## Finding the pressure that gives SeC2S2N2 (Pnma) the wanted band gap

For SeC2S2N2 (Pnma), we search for the pressure that gives a band gap of 2.23 eV, within 0.01 eV. Each run uses r2SCAN+D3(BJ) in VASP 6.6.1. The workflow accepts only 0, 0.5, 1 and 1.5 GPa as settings, so the answer has to come from this list.

Starting at 1.5 GPa, we obtain 2.19 eV.

We begin at the edge of the range and get a value that is too low. This leaves one direction open, so we continue with 0.5 GPa and obtain 2.28 eV.

The linear estimate from the last two runs points to about 1.06 GPa, so we run the nearest setting, 1 GPa, and get 2.23 eV.

That is close enough to the target of 2.23 eV, and the search ends.